# Finding the thickness of a film with (010) faces at which MgSiN2 (Pna2_1) attains a target band gap

I searched for the thickness of a film with (010) faces at which the calculated band gap of MgSiN2 (Pna2_1) equals 4.263 eV within 0.020 eV. All runs used HSE06@PBE in GPAW. The geometry of each crystal comes from a prior relaxation with PBE. I could run the calculations only at the following settings: 6.5, 9.7, 13 and 16.2 Å.

At 9.7 Å, the first calculation yielded 4.150 eV.

Too low a value and no indication of direction led to a second run, at 13 Å, which yielded 4.224 eV.

The direction was correct, the distance not. At 16.2 Å, further along, the result was 4.274 eV.

The result meets the target of 4.263 eV within the tolerance, which ended the search after three runs.